Which of 10 crystals of space group Pm has an effective electron mass of 0.51 mₑ, within 0.01 mₑ? We calculate the effective electron mass for one candidate at a time with HSE06 in VASP. From earlier calculations, the band gap of each candidate is already known, and the table below lists these values.

| candidate | band gap (eV) |
|---|---|
| Si3Sn3N8 | 3.03 |
| Si5SnN8 | 4.65 |
| Cu3AgSb4S8 | 1.62 |
| MgZnCd2Te4 | 1.94 |
| SiGe5N8 | 4.23 |
| SiSn5N8 | 1.89 |
| CuAg3Sb4S8 | 1.76 |
| Ba4ClF7 | 7.48 |
| ZnCd3Te2SeS | 0.82 |
| GePbTe2 | 0.92 |

To choose the next candidate, we rely on a trend seen in earlier results for crystals of space group Pm: a larger band gap mostly comes with a larger effective electron mass.

The first candidate is GePbTe2, and its effective electron mass comes out as 0.17 mₑ. The value is too low. Si5SnN8 has a larger band gap, namely 4.65 eV, so it comes next, giving 0.51 mₑ. This is the crystal we were looking for, and the search ends here.